## Screening crystals that contain cadmium for a target minimum direct gap

The goal was to identify which of 12 crystals that contain cadmium has a minimum direct gap of 3.4 eV to within 0.1 eV. For this purpose, the minimum direct gap was calculated with HSE06 in the unnamed plane-wave code, one candidate after another. Prior to these calculations, the crystal structures were relaxed with PBE.

As a guide to the search, the table below lists the mean atomic mass of each candidate, which is already known.

<table>
<tr><th>candidate</th><th>mean atomic mass (u)</th></tr>
<tr><td>KCdCO3F (P-6m2)</td><td>32.93</td></tr>
<tr><td>Zn2Cd2Te3Se (R3m)</td><td>102.17</td></tr>
<tr><td>CdHgTeSe (P3m1)</td><td>129.89</td></tr>
<tr><td>Mg2ZnCd4S7 (R-3m)</td><td>56.29</td></tr>
<tr><td>ZnCdSn2O6 (R3)</td><td>51.12</td></tr>
<tr><td>Zn6CdO7 (C2/m)</td><td>44.05</td></tr>
<tr><td>MgCd2SnO4 (P4mm)</td><td>53.98</td></tr>
<tr><td>Cd2SnO4 (spinel)</td><td>58.22</td></tr>
<tr><td>Cd3TeS2 (P3m1)</td><td>88.16</td></tr>
<tr><td>HfCdO3 (Cm)</td><td>67.78</td></tr>
<tr><td>Tl2Cd2I3Cl3 (P-4m2)</td><td>112.06</td></tr>
<tr><td>BaCdSeO (Pm)</td><td>86.18</td></tr>
</table>

Among crystals that contain cadmium, earlier results indicate that a higher mean atomic mass is mostly accompanied by a smaller minimum direct gap. This relation was used to select the next candidate. The search started with Cd3TeS2, whose minimum direct gap comes out as 0.7 eV. As the value lies below the target, the search continued with KCdCO3F, which has a lower mean atomic mass of 32.93 u and gives 3.6 eV. A straight line through the last two results puts the target at a mean atomic mass of about 36.74 u. Of the candidates left, Zn6CdO7 comes nearest, with 44.05 u. It gives 2.3 eV. With the aim of reaching 3.4 eV, the search was guided by a rule that, together with the values computed so far, narrows the mean atomic mass of the wanted crystal to between 32.93 u and 44.05 u. Since no candidate left untried has a mean atomic mass in this window, the search stops at this point. In three runs, the nearest value was 3.6 eV, found for KCdCO3F.